Using UPET 0.3.1 with PET-OMat-S, we calculate the maximum zone-centre phonon frequency without LO shift of 9 crystals of space group Cmcm one at a time, until one reaches 1119.4 cm⁻¹ within 20.0 cm⁻¹.

The following table gives the mean nearest-neighbour distance for each candidate, as obtained in earlier calculations.

```
candidate,mean nearest-neighbour distance (Å)
CrHSe2,2.1503
SrPdS2O,2.2212
Na2NiAs2,2.6527
ScCrGe2,2.4714
VB,2.0151
MnFe2Co,2.4109
Li2AgSb,2.7846
ZrCuAgS3,2.4472
Na2SO4,1.7424
```

Earlier results for crystals of space group Cmcm show that those with a larger mean nearest-neighbour distance mostly have a lower maximum zone-centre phonon frequency without LO shift. We use this to guide the choice of candidates.

We start the search with SrPdS2O and obtain 489.1 cm⁻¹. This is too low, so we turn to a crystal with a smaller mean nearest-neighbour distance: Na2SO4, whose mean nearest-neighbour distance is 1.7424 Å. It gives 1126.4 cm⁻¹. Since this falls within the tolerance, this crystal is the answer, found after two runs.